# Setting the share of Gd replaced by Y to get the target lattice parameter a for Gd2CuO4 (I4/mmm)

The question was what share of Gd replaced by Y brings the lattice parameter a of Gd2CuO4 (I4/mmm) to 3.854 Å, give or take 0.002 Å. I searched for the answer with r2SCAN in the unnamed code. Of all the settings, only 0, 25, 50, 75 and 100 % are open to me for runs.

I began with 25 %, which gave 3.872 Å. The value was above the target. Since a single run doesn't show the direction, I made a second one at 75 %, which gave 3.854 Å. Close enough to the target, so I stopped here.